The question is which of 11 films with (001) faces that contain iodine has an ionisation energy of 5.402 eV, within 0.070 eV. The ionisation energy is calculated for one candidate at a time with PBE in VASP.

Here are the values of band gap for the candidates, all from earlier calculations:

```
candidate,crystal structure,film,band gap (eV)
BaI2(001),Pnma,5.4 Å,4.2
KNa2I3(001),–,"11 Å, Na at the surface",3.3
Rb2KI3(001),–,"11 Å, Rb at the surface",3.9
TlI(001),rock salt,14.2 Å,2.5
Zn2As3I(001),C2/c,3.9 Å,1.1
Hg2As3I(001),C2/c,4.2 Å,1.3
Li2HIO(001),Pnma,13.2 Å,3.8
Cs2KI3(001),–,"11 Å, Cs at the surface",3.8
KIO4(001),I4_1/a,6.5 Å,2.6
SrLaI4(001),C2/c,6.2 Å,0.4
KI(001),rock salt,10.8 Å,3.9
```

Since earlier results for films with (001) faces that contain iodine show that a larger band gap mostly comes with a higher ionisation energy, that relation is used to decide which candidate to try.

First up is SrLaI4(001), with a result of 2.956 eV.

Being too low, this calls for a candidate with a band gap that is larger. KNa2I3(001), at 3.3 eV, gives 6.111 eV.

From a straight line through the last two points, the target should lie at a band gap of around 2.6 eV. KIO4(001), at 2.6 eV, is the closest of those left and gives 7.788 eV.

For KIO4(001) the value went the wrong way despite the rule of thumb, which shows that the band gap alone does not decide the outcome. Even so, the search goes on. Being too high, this calls for a candidate with a band gap that is smaller. Hg2As3I(001), at 1.3 eV, gives 5.042 eV.

That is too low, so the next candidate should have a band gap that is larger: TlI(001), with 2.5 eV. It gives 5.375 eV.

That matches the target of 5.402 eV, and the search ends after five runs.